Our question is simple to state: what biaxial strain in the (0001) plane brings the in-plane stress of Si2Ge2SnC (P3m1) to 2.980 GPa, to within 0.400 GPa? Calculations with LDA in CP2K will tell us. Runs are available at -2, -1, +1 and +2 % and at no other settings.

Starting at +2 %, the calculation returns 4.290 GPa. The result is too high, and more stretching needs more tensile stress. Following that, we choose +1 % for the next run and obtain 2.241 GPa. None of the available settings gives a result within the tolerance. The target of 2.980 GPa falls between the results for +1 % and +2 %, which are neighbours. The closest is +1 %, with 2.241 GPa. Linear interpolation between the two results suggests the target would be met at about +1.4 %.